To find the pressure at which GeO2 (Pa-3) has a minimum direct gap of 1.90 eV (within 0.03 eV), I ran TPSS calculations in VASP. Before these calculations, the structures had been relaxed with PBEsol. Only 0, 3, 6 and 12 GPa are available as settings for the runs.

At 6 GPa, the first calculation gives 1.62 eV. The result lies below the target, so a second point is needed to find the direction. At 12 GPa the value is 1.89 eV. The value is acceptably close to 1.90 eV, so no further runs are needed.